### Selecting among crystals that contain bismuth by volume per atom

To find which of 12 crystals that contain bismuth has a volume per atom of 32.767 Å³ within 0.400 Å³, candidates are calculated singly with PET-MAD-S 1.6+D3(BJ) in UPET. The candidates and their known mean atomic masses are:

\begin{tabular}{lr}
\hline
candidate & mean atomic mass (u) \\
\hline
BiIO (P4/nmm) & 117.29 \\
LiBiBr4 (R-3m) & 89.26 \\
Bi2Se2S (R-3m) & 121.59 \\
Bi2Te2Se (R3m) & 150.43 \\
Bi3Te2S (P-3m1) & 152.37 \\
BiSb3Te3Se3 (Pm) & 119.40 \\
Sc2InBiTe6 (Pm) & 117.93 \\
ScBiTeSe2 (R3m) & 107.90 \\
Bi4S4BrCl3 (Pm) & 95.87 \\
Ba2ZnBi2 (Ibam) & 151.60 \\
Bi2Sb2Te5Se (C2/m) & 137.85 \\
CaBiS2F (P4/nmm) & 66.44 \\
\hline
\end{tabular}

Earlier data on crystals that contain bismuth show that the volume per atom is mostly larger where the mean atomic mass is higher. This holds for crystals that contain bismuth and directs the search.

For ScBiTeSe2, the first candidate, the volume per atom comes out as 27.915 Å³.

Since the value is below the target, Bi2Sb2Te5Se is chosen for its higher mean atomic mass of 137.85 u. Its result is 32.959 Å³.

This crystal meets the target of 32.767 Å³, so the search stops here.